### Step by step: reaching a chosen product of resistivity and mean free path in Pd (fcc) by changing the pressure

Our question is simple to state: what pressure brings the product of resistivity and mean free path of Pd (fcc) to 4.004 ×10⁻¹⁶ Ω m², to within 0.008 ×10⁻¹⁶ Ω m²? Calculations with PBEsol in the unnamed plane-wave code will tell us. Runs are available at 0, 2, 4, 6 and 8 GPa and at no other settings.

Starting at 0 GPa, the calculation returns 4.086 ×10⁻¹⁶ Ω m². The value from the first run, made at the end of the range, is too high. The remaining settings all lie on one side, so 4 GPa comes next. It yields 3.999 ×10⁻¹⁶ Ω m². This result is close enough to the target, so the search stops after two runs.